Pressure required for a given lattice parameter a of LuNbO4 (P-4m2)

The target is a lattice parameter a of 3.5336 Å for LuNbO4 (P-4m2), to within 0.0040 Å. The setting varied is pressure, and each run uses SevenNet-l3i5+D3(BJ) in SevenNet. Of all possible settings, only 0, 5, 10 and 20 GPa are covered by calculations.

At 10 GPa, the starting point, the result is 3.5093 Å. It is known that pressure usually shortens the lattice parameters. With the current value too low, the next run uses 0 GPa and yields 3.5571 Å.

On a straight line through the previous two results the target falls at about 4.9 GPa. Running at 5 GPa, the nearest setting, gives 3.5320 Å. The search is complete after three runs, since the result lies within the tolerance.